This section determines the biaxial strain in the (111) plane at which WO3 (ReO3 type) attains a strain normal to the plane of -1.00 %, within 0.20 %, using PBEsol calculations carried out in Quantum ESPRESSO 7.5. Calculations are available at -1.6, -0.8, +0.8 and +1.6 % and at no other settings.

A first calculation is made at -0.8 % and returns 0.96 %. With the current result too high, the next step follows from the fact that a crystal that is stretched in a plane usually gets thinner across it. That step is +1.6 %, and its value is -1.90 %. The linear estimate from the last two runs is about +0.84 %, and the nearest available setting, +0.8 %, yields -0.95 %. Here the result agrees with the target of -1.00 % to within the tolerance, and the search closes after three runs.